# Finding the biaxial strain in the (0001) plane that gives TiSe2 (CdI2 type) its wanted maximum zone-centre phonon frequency without LO shift

The task: find the biaxial strain in the (0001) plane that gives TiSe2 (CdI2 type) a maximum zone-centre phonon frequency without LO shift of 316.00 cm⁻¹, within 0.70 cm⁻¹. We use PBE+D3(BJ) in VASP. Only the settings -1, -0.5, 0, +0.5 and +1 % are available for a run, and the search stays within them.

The search begins at -1 %, which gives 319.01 cm⁻¹.

The search starts at the end of the available range, but the value there is too high. As a result, every remaining candidate lies on one side, and 0 % comes next. It yields 312.69 cm⁻¹.

A linear estimate gives about -0.52 %. Since -0.5 % is the nearest available setting, we run it and get 315.94 cm⁻¹.

The result falls within the tolerance, which completes the search.

We now gather the runs described so far into one table, keeping the order in which they are carried out.

| strain (%) | max. phonon at Γ, no LO shift (cm⁻¹) |
|---|---|
| -1 | 319.01 |
| 0 | 312.69 |
| -0.5 | 315.94 |